Among 14 lead-doped crystals, I searched for one with a change in volume per atom of 0.8 %, within 0.1 %. The calculations used r2SCAN+D3(BJ) in the unnamed code, one candidate per run. Each candidate's distance to the site's neighbours is known from earlier calculations, as follows:

```
candidate    crystal structure                      defect  mean distance to neighbours (Å)
Ga3InTeS3                 P3m1  Pb-doped, cell of 32 atoms                             2.94
Sb2S3                     Pnma  Pb-doped, cell of 40 atoms                             2.80
Bi3SbTe3Se3                 Cm  Pb-doped, cell of 30 atoms                             3.13
Ga2SnI6                     R3  Pb-doped, cell of 36 atoms                             3.27
Hf2SnSe3S3                P3m1  Pb-doped, cell of 36 atoms                             2.67
Sb2Te2Se                  R-3m  Pb-doped, cell of 35 atoms                             3.11
Bi3Te2S                  P-3m1  Pb-doped, cell of 36 atoms                             3.19
InSe                       R3m  Pb-doped, cell of 28 atoms                             2.81
GeS2                  P4_2/nmc  Pb-doped, cell of 54 atoms                             2.49
Sb2TeSe2                   R3m  Pb-doped, cell of 35 atoms                             3.04
GeBiTe3                  P-31m  Pb-doped, cell of 30 atoms                             3.21
Bi2Sb2Te5S                  Cm  Pb-doped, cell of 30 atoms                             3.19
In3Te4                    R-3m  Pb-doped, cell of 28 atoms                             3.13
WS2                   P6_3/mmc  Pb-doped, cell of 24 atoms                             2.60
```

I went by a trend seen in earlier results for lead-doped crystals. Those with a larger distance to the site's neighbours mostly have a smaller change in volume per atom.

1. I started with Pb-doped Sb2S3, which gives 0.0 %.
2. This falls short. Pb-doped Hf2SnSe3S3 has a smaller distance to the site's neighbours, 2.67 Å, so I tried it next. It gives 0.8 %.

So this is the crystal that meets 0.8 %.